# Candidates among crystals of three elements for a required mean nearest-neighbour distance

For 11 crystals of three elements, the mean nearest-neighbour distance is computed one by one with SevenNet-0 using SevenNet 0.13.0, until a value of 1.912 Å within 0.030 Å is found.

For each candidate, the mean atomic mass is available in advance, as shown below.

| candidate | mean atomic mass (u) |
|---|---|
| Si7SnC8 (R3m) | 26 |
| RbYO2 (R-3m) | 52 |
| Ba3HfO5 (I4/mcm) | 74 |
| AlCuO2 (R3m) | 31 |
| Ga2In3P5 (I-4m2) | 64 |
| LaTiO3 (cubic perovskite) | 47 |
| HfTiO4 (P4/nbm) | 48 |
| CsCu2Cl3 (Cmcm) | 61 |
| Al3CuPt (P3m1) | 68 |
| Ba2TeO (P3m1) | 105 |
| Co3SnC (Pm-3m) | 62 |

In earlier results for crystals of three elements, the mean atomic mass and the mean nearest-neighbour distance mostly rise together: a higher mean atomic mass is accompanied by a larger mean nearest-neighbour distance. The choice of candidates follows this trend. The first crystal calculated is Ga2In3P5, with a mean nearest-neighbour distance of 2.485 Å. As the value lies above the target, Si7SnC8 is selected, having a lower mean atomic mass of 26 u. It gives 1.908 Å. The target, 1.912 Å, is met by this crystal, which is therefore the one sought.